### Finding the biaxial strain in the (0001) plane at which ZrNbCN (R3m) reaches the wanted Fermi velocity

We look for the biaxial strain in the (0001) plane at which ZrNbCN (R3m) has a Fermi velocity of 6.780 ×10⁵ m/s, within 0.010 ×10⁵ m/s. All runs use PBEsol in GPAW. The available settings are limited to -1, 0, +1 and +2 %.

Starting at -1 % gives 6.822 ×10⁵ m/s. Result of the first run: too high, at the end of the range of settings. The search therefore continues on the one remaining side, with 0 %, which gives 6.778 ×10⁵ m/s. This is close enough to the target, and the search ends after two runs.